Which of 15 crystals that contain scandium has a volume per atom of 14.40 Å³, within 0.30 Å³? The volume per atom is calculated for one candidate at a time with PBE in VASP.

For all candidates, the mean atomic mass is available before the search begins. The values are as follows.

```
candidate          mean atomic mass (u)
ScMn8Al4 (C2)                     45.57
LuScB2O6 (R-3)                    33.75
YSc6GaN8 (C2/m)                   33.78
ScAl2Ru3 (P-3m1)                  67.02
ScBiO3 (Cm)                       60.39
ScPdIr (Imma)                    114.53
LaSc2BiO6 (I-42m)                 53.38
Sc2ZnNi (P6_3cm)                  53.50
ScAl2InN4 (Pmm2)                  33.72
YSc2AlO6 (R32)                    30.18
YScN2 (P4/mmm)                    40.47
Sc4AlInOs2 (Pmmm)                 87.76
ScGaBN3 (P3m1)                    27.92
ScIn3O6 (P-3m1)                   48.54
ScV2BrN2 (P-6m2)                  42.46
```

Among crystals that contain scandium, a higher mean atomic mass has mostly gone with a larger volume per atom in earlier results. This trend guides the choice of candidates.

The search begins with ScV2BrN2, which gives 13.19 Å³. Since the value is too low, a candidate with a higher mean atomic mass is chosen next. This is LaSc2BiO6, whose mean atomic mass is 53.38 u, and its result is 13.40 Å³. From the last two points, a straight line predicts a mean atomic mass of roughly 105.38 u. The nearest remaining crystal is ScPdIr, with 114.53 u. It yields 17.12 Å³. The last two results, joined by a straight line, meet the target at a mean atomic mass of about 69.82 u. Of the remaining crystals, ScAl2Ru3 (67.02 u) is closest. It gives 14.56 Å³. The search is complete after four runs, because this crystal matches the target within the tolerance.